Finding the pressure that gives ScGaO3 (R3c) the lattice parameter a we want

At what pressure does the lattice parameter a of ScGaO3 (R3c) reach 5.1684 Å, to within 0.0030 Å? In this example we answer that question with CHGNet 0.3.0 calculations in the chgnet package. You cannot pick any setting you like, though. A run can be carried out at 0, 2.5, 5, 7.5 and 10 GPa only.

The first run, at 0 GPa, gives 5.2193 Å. With the value currently too high, we can use the fact that pressure usually shortens the lattice parameters. This points us to 5 GPa, which gives 5.1810 Å. A linear estimate from the last two runs points to about 6.6 GPa. The nearest setting we can use is 7.5 GPa, and it gives 5.1666 Å. This is near enough to 5.1684 Å, so we stop after three runs.